**A screen of crystals that contain zinc for a chosen band gap**

Among 12 crystals that contain zinc, we look for a band gap of 1.967 eV within 0.090 eV. Candidates are run one after another with PBE0 in PySCF. Structural relaxation was done separately, with PBEsol. The candidates and their known mean atomic masses are as follows.

```
candidate,structure,mean atomic mass (u)
ZnSe,wurtzite,72
Zn2TeSe,R3m,84
ZnSnAsP,I2_12_12_1,72
ZnCdTe2,P-4m2,108
LiZnP,half-Heusler,34
ZnSiN2,P3m1,30
CdZnS2,P3m1,60
ZnS,wurtzite,49
ZnCdSn2Sb4,I-4,113
Zn3CdS4,Pm,55
ZnCdSe2,P-4m2,84
ZnCdTeSe,P3m1,96
```

The choice is guided by earlier results for crystals that contain zinc: where the mean atomic mass is higher, the band gap is mostly smaller.

Starting from LiZnP, the calculated band gap is 2.639 eV. The value lies above the target. Next is Zn3CdS4, whose mean atomic mass of 55 u is higher, and it gives 3.449 eV. Contrary to the rule of thumb, Zn3CdS4 moved further from the target. Mean atomic mass alone does not decide the outcome, and we carry on. With the result too high, we turn to ZnCdTeSe, which has a higher mean atomic mass (96 u). Result: 1.194 eV. Too low. Moving to a lower mean atomic mass, we try ZnSe (72 u) and get 2.991 eV. Too high. Moving to a higher mean atomic mass, we try Zn2TeSe (84 u) and get 1.942 eV. That matches the target of 1.967 eV, and the search among crystals stops here.